**Setting the biaxial strain in the (010) plane for a given volume per atom of TiGeO4 (Cmmm)**

It is to be determined at which biaxial strain in the (010) plane a volume per atom of 10.359 Å³ ± 0.010 Å³ is obtained for TiGeO4 (Cmmm). PBE calculations are run in CP2K 2026.2 for this. Runs can be performed at the following settings only: -0.5, 0, +0.5 and +1 %.

The search is started at -0.5 %, where 10.268 Å³ results. It is known that stretching a crystal usually gives it more volume. With the current value too low, the search was therefore moved to +0.5 %, which gave 10.455 Å³. The last two runs are joined by a straight line, which meets the target at about -0.01 %. The nearest setting, 0 %, gives 10.361 Å³. The result lies close enough to the target, and no further runs are needed. In total, three runs were made.